Target: a volume per atom of 9.32 Å³, within 1.00 Å³, for one of 10 crystals of space group R-3m. Calculations are done one at a time with PET-MAD-S 1.6+D3(BJ) in UPET. The mean atomic mass, already known, is listed for each candidate:

| candidate | mean atomic mass (u) |
|---|---|
| NaSbF4 | 36.79 |
| CdBr2 | 90.74 |
| Mg3ZnO4 | 25.29 |
| HfNCl | 75.98 |
| CdI2 | 122.07 |
| K4CdAs2 | 59.81 |
| MgI2 | 92.70 |
| KCoO2 | 32.51 |
| PbBi6Te10 | 161.00 |
| MgGeN2 | 31.24 |

Choice of candidate uses a trend from earlier results: among crystals of space group R-3m, those with a higher mean atomic mass mostly have a larger volume per atom.

First candidate: KCoO2, with a volume per atom of 10.89 Å³. The result is above target. Next comes Mg3ZnO4, whose mean atomic mass is lower at 25.29 u, and it gives 9.27 Å³. Match found. The search ends with this crystal.